**Candidates for a given phonon-limited resistivity at 300 K from crystals that contain titanium**

This search covers 12 crystals that contain titanium. The target is a phonon-limited resistivity at 300 K of 48.10 μΩ cm, within 2.00 μΩ cm. PBEsol calculations in the unnamed plane-wave code are run for one candidate at a time. The table below gives the Drude plasma energy of each candidate, taken from earlier calculations.

```
candidate         Drude plasma energy (eV)
Ti2CN (P4/mmm)                       5.912
TiMo (P2_1/m)                        5.316
HfTi3N2 (Amm2)                       3.776
TiMoC (I4_1md)                       3.024
TiMo2CN2 (P-6m2)                     2.830
TiCuMo (P4/nmm)                      4.636
TiP (NiAs type)                      3.878
ScTi5 (P-62m)                        2.917
TiTaCN (P3m1)                        4.065
TiH2 (I4/mmm)                        3.181
TiNiWMo (F-43m)                      4.738
HfTiN2 (R-3m)                        7.280
```

The choice of candidates follows a trend seen in earlier results for crystals that contain titanium. In these, a higher Drude plasma energy usually comes with a lower phonon-limited resistivity at 300 K.

First, HfTiN2 is calculated. The result is 16.77 μΩ cm. This is too low. A crystal with a lower Drude plasma energy is next: TiNiWMo, with 4.738 eV. It gives 48.28 μΩ cm. This matches the target of 48.10 μΩ cm within the tolerance. It is the crystal that was sought.